Dependence of the lattice parameter c of TiTaW2N4 (P3m1) on pressure

The search described here concerns the pressure at which the lattice parameter c of TiTaW2N4 (P3m1) attains 11.9594 Å, allowing a deviation of 0.0009 Å. It relies on calculations with PET-OMAD-S, run in UPET. For this purpose, computations are limited to the values 0, 1.5, 3, 4.5 and 6 GPa.

An initial calculation at 3 GPa yields 11.9644 Å.

It is known that pressure usually shortens the lattice parameters. As the value at this stage is too high, the search proceeds to 4.5 GPa, which gives 11.9592 Å.

The result is therefore close enough to the target of 11.9594 Å, and the search ends after two runs.